For MoS2 (R3m), the pressure giving a band gap of 1.80 eV within 0.01 eV is located by calculations with PBE0@PBE in GPAW 26.7.0. The crystal structures had been relaxed beforehand with PBE+D3(BJ). Runs can be performed at 0, 0.5, 1 and 2 GPa, and at no other setting.

The first run, at 0 GPa, gives 1.89 eV.

The first run used the extreme setting at one end of the available range, and its value was already too high. Only settings on one side of it could therefore bring the value down, and the next run used 1 GPa, which gave 1.80 eV.

This is within the tolerance, and the search was stopped after two runs.